The aim is to find the share of As replaced by P at which the lattice parameter c of AlGa3SbAs3 (Pmm2) reaches 5.660 Å within 0.008 Å. Each run uses PBEsol in the unnamed plane-wave code. Only the settings 0, 33.3, 66.7 and 100 % are available for calculation.

Run 1 is at 33.3 % and gives 5.706 Å.

This value is too high. One run does not show which way to move, so a second run is made at 66.7 %. It gives 5.658 Å.

This is within the tolerance. The search is complete.

Interpolating between the runs, the exact target of 5.660 Å lies at about 65.3 %.